# Tuning the band gap of SiGe5N8 (I-4) by biaxial strain in the (001) plane

Aim: the biaxial strain in the (001) plane that brings the band gap of SiGe5N8 (I-4) to 4.286 eV, within 0.010 eV. Method: PBE0 in VASP. Before these calculations, I had relaxed the crystal structures with PBEsol. I can run the calculations only at the following settings: -0.75, 0, +0.75 and +1.5 %.

I begin with a run at 0 % and obtain 4.386 eV.

With the value above the target and only one run done, I probe at -0.75 %. The result is 4.477 eV.

The linear estimate from the last two runs is about +0.82 %. The closest setting is +0.75 %. It gives 4.290 eV.

That meets the target of 4.286 eV within the tolerance, and the search ends after three runs.